Mg2ZnO3 (P-3m1): strain along [0001] under uniaxial stress for a specified volume per atom

At which strain along [0001] under uniaxial stress does Mg2ZnO3 (P-3m1) have a volume per atom of 9.200 Å³, within 0.008 Å³? This is determined with rigid-ion Morse calculations in LAMMPS. Permitted settings for the runs are -3.6, -2.4, -1.2 and 0 %. Intermediate values are not available.

Starting at 0 % gives 9.366 Å³. The value is too high. Since stretching a crystal usually gives it more volume, the next run uses -1.2 %, which gives 9.309 Å³. The last two runs, joined by a straight line, meet the target at roughly -3.5 %. The next run is at -3.6 %: 9.203 Å³. The target is met within the tolerance, which ends the search.